# Identification of a crystal with the required electron affinity among films that contain aluminium

The electron affinity is calculated with PBE+D3 in CP2K 2026.2 for one candidate at a time, until one of 11 films that contain aluminium gives 4.1 eV within 0.1 eV. Relaxation of the crystal structures had been carried out with PBEsol in advance.

For each candidate, the band gap from previous calculations is shown in the table below.

| candidate | crystal structure | film | band gap (eV) |
|---|---|---|---|
| LiAlO2(001) | P4_12_12 | 9.4 Å | 3.86 |
| Al2BP3(100) | I-4m2 | 3.6 Å | 1.48 |
| AlGaBi2(11-20) | P3m1 | 8.9 Å | 0.64 |
| AlInCu2O4(11-20) | P-3m1 | 4.6 Å | 0.29 |
| AlInCdO4(11-20) | R3m | 5.0 Å | 1.01 |
| Al4InP5(11-20) | R3m | 7.8 Å | 1.39 |
| LaAlO3(11-20) | R-3c | 10.7 Å | 3.64 |
| Al2GaIn3N6(010) | Cm | 14.9 Å | 0.77 |
| CaLiAlF6(11-20) | P312 | 7.5 Å | 6.26 |
| Al5As4P(11-20) | R3m | 8.0 Å | 1.18 |
| AlB2PN2(100) | Imm2 | 5.1 Å | 0.63 |

For films that contain aluminium, earlier calculations indicate that the electron affinity is mostly smaller where the band gap is larger. Candidates are selected with this in mind.

1. For Al5As4P(11-20), the first candidate, the electron affinity comes out as 4.3 eV.
2. Since the value is too high, Al2BP3(100) is calculated next for its larger band gap of 1.48 eV. The result is 4.1 eV.

This matches 4.1 eV within the tolerance, so the search is concluded with this crystal.